The aim is to find the pressure at which the lattice parameter c of NiPtSi2 (Pmn2_1) reaches 5.811 Å, within 0.006 Å. This is determined by calculations with PBE in SIESTA. Calculations are available only at the following settings: 0, 3, 6, 9 and 12 GPa.

A first calculation at 6 GPa gives 5.774 Å.

It is known that pressure usually shortens the lattice parameters. As the value was too low, the search moved to 3 GPa, and the result was 5.808 Å. This is within the tolerance, and the search was stopped after two runs.